### The biaxial strain in the (11-20) plane at which SiC (wurtzite) reaches a target mean nearest-neighbour distance

The question here is which biaxial strain in the (11-20) plane gives SiC (wurtzite) a mean nearest-neighbour distance of 1.862 Å, within 0.002 Å. We calculate the mean nearest-neighbour distance with PBEsol, using Quantum ESPRESSO 7.5. We can only run the calculations at -1.6, -0.8, 0, +0.8 and +1.6 %.

At 0 %, our first run yields 1.883 Å. So far the result is too high. We know that stretching a crystal usually moves its atoms apart. This points to -0.8 %, which yields 1.872 Å. The last two runs suggest, by a straight line, that the target lies at about -1.53 %. We therefore run at -1.6 %, the closest available choice, and get 1.862 Å. This lies within the tolerance of the target, so the search ends after three runs.

The following table summarises each run of this search in the order it takes place.

```
strain (%),mean nearest-neighbour distance (Å)
0,1.883
-0.8,1.872
-1.6,1.862
```